**Matching a wanted shear modulus within a set of crystals of space group Imm2 that contain phosphorus**

The target is a shear modulus of 37 GPa, within 1 GPa. There are 12 crystals of space group Imm2 that contain phosphorus to choose from. Each is calculated in turn with PET-OMat-S in UPET 0.3.1. Earlier calculations report the formation energy for all candidates. The values are collected in the following table.

```
candidate   formation energy (eV/atom)
Al2GaP3                         −0.559
Al2GaIn2P5                      −0.420
AlIn2SbP2                       −0.218
Al3As2P                         −0.527
AlGa2P3                         −0.490
GaIn4As3P2                      −0.249
AlGa2As2P                       −0.413
Al2GaSbP2                       −0.373
Al7As2P3N2                      −0.586
NbVAsP                          −0.676
GaIn4Bi2P3                      −0.074
Al3Sb2P                         −0.275
```

For crystals of space group Imm2 that contain phosphorus, earlier results link the formation energy and the shear modulus. A higher formation energy mostly means a lower shear modulus. The choice of candidates follows this rule.

AlGa2As2P is the first candidate. It gives 41 GPa. The result is above the target. The next choice is Al2GaSbP2, with a higher formation energy of −0.373 eV/atom. It gives 37 GPa. This is the crystal we were looking for. No more candidates are needed.